Search among 9 crystals of space group P6/mmm for a density of states near the Fermi level of 0.772 states/eV per atom, tolerance 0.030 states/eV per atom. Method: vdW-DF-cx in SIESTA, one candidate per run. Volume per atom for each candidate, known from earlier calculations:

```
candidate  volume per atom (Å³)
VP2                      13.033
ZrBe5                    10.442
CaPd5                    17.629
ZnBe5                     9.294
ScBe5                    10.414
In2Tl                    27.654
MgB2                      9.749
YRu3Si2                  15.987
TlPb2                    30.838
```

Guide for the choice: among crystals of space group P6/mmm, a larger volume per atom has mostly come with a higher density of states near the Fermi level in earlier results.

1. First candidate: YRu3Si2. Its density of states near the Fermi level is 0.975 states/eV per atom.
2. Too high. Next is a crystal with a smaller volume per atom: ZrBe5, at 10.442 Å³. It gives 0.257 states/eV per atom.
3. By a straight line through the last two results, the target lies near 14.419 Å³ in volume per atom. VP2 is closest at 13.033 Å³. It gives 0.898 states/eV per atom.

The search ends here without a match. The expected volume per atom lies between 10.442 Å³ and 13.033 Å³. This follows from the data collected and the rule used to pick candidates. The untried candidates all lie outside this range. VP2 came closest, with 0.898 states/eV per atom.